In this example we had 12 crystals that contain germanium and wanted to find one with a minimum direct gap of 0.581 eV, within 0.100 eV. We calculated the minimum direct gap with PBEsol in VASP, one candidate at a time. We began by looking up the mean nearest-neighbour distance of each candidate, which earlier calculations had already provided. These values are collected here.

\begin{tabular}{lr}
\hline
candidate & mean nearest-neighbour distance (Å) \\
\hline
Si5Ge (Imm2) & 2.358 \\
Si3Ge (Pmn2\_1) & 2.361 \\
GeSnTeS (R3m) & 2.791 \\
Mg3ZnSi2Ge2O12 (P1) & 1.753 \\
Sr4GeTe4Se (R3m) & 3.168 \\
Si3Ge (P2/m) & 2.357 \\
GeSb2O6 (P-31m) & 2.048 \\
PtGeF6 (R-3m) & 1.995 \\
GeSnN2 (R3m) & 1.949 \\
GePb2Te2S (P3m1) & 2.958 \\
K2BaGeO4 (I-4) & 2.104 \\
Ge2Bi2O7 (Fd-3m) & 2.013 \\
\hline
\end{tabular}

Among crystals that contain germanium, a larger mean nearest-neighbour distance had mostly gone together with a smaller minimum direct gap in earlier results. This pattern helped us decide which candidate to try.

As the first candidate we took Si5Ge. The result was 0.916 eV. Since the value was too high, the next candidate needed a larger mean nearest-neighbour distance. We took Si3Ge (Pmn2_1) (2.361 Å), which gave 0.523 eV. The value lay within the tolerance, so this crystal was the one, and the search was complete after two runs.